Searching crystals that contain indium for a target band gap

Among 15 crystals that contain indium, we look for a band gap of 1.08 eV, with a tolerance of 0.09 eV. The band gap is calculated with PBE in Quantum ESPRESSO, one crystal after another. The table below lists the volume per atom of each candidate, taken from earlier calculations.

```
candidate	structure	volume per atom (Å³)
Ga2InAsN2	I-4m2	16.75
In4As3P	Amm2	28.79
Al2In3Sb3As2	Imm2	31.00
YGaInN3	Cc	15.03
InAlN2	P4/mmm	11.04
Sc2GaInN4	P-42m	14.18
AlGa3In2N6	Pm	12.96
In2Au2Bi	P3m1	25.78
YAl2InO6	R32	10.32
Y3InN4	C2/m	14.35
In5Sb2As2P	R3m	31.57
In2CN	R-3m	13.53
InRh2Ge3	Fmm2	17.10
Al3InN4	P-43m	11.85
ScInO3	P3m1	12.13
```

Earlier results for crystals that contain indium show that those with a larger volume per atom mostly have a smaller band gap. This guides the choice of candidates. The search begins with YAl2InO6. Its calculated band gap is 2.23 eV. Since the value is too high, we move to InRh2Ge3, which has a larger volume per atom (17.10 Å³). The result is 0.00 eV. Linear estimation from the last two results points to a volume per atom of about 13.82 Å³. Next is In2CN, closest at 13.53 Å³, giving 0.00 eV. That falls short. A crystal with a smaller volume per atom is next, namely InAlN2 at 11.04 Å³, giving 1.12 eV. This crystal meets the target of 1.08 eV, so the search stops after four runs.